For Al3AsPN (P3m1), the biaxial strain in the (0001) plane is adjusted until the calculated volume per atom lies within 0.04 Å³ of 17.73 Å³. All runs use PBE in VASP 6.6.1. Runs can be performed at -1, 0, +1 and +2 %, and at no other setting.

The search begins at 0 %, where the value obtained is 17.98 Å³. The current result is too high, and stretching a crystal usually gives it more volume. The search therefore moves to -1 %. Result: 17.73 Å³. The tolerance is met, and no further runs are needed. The search took two runs.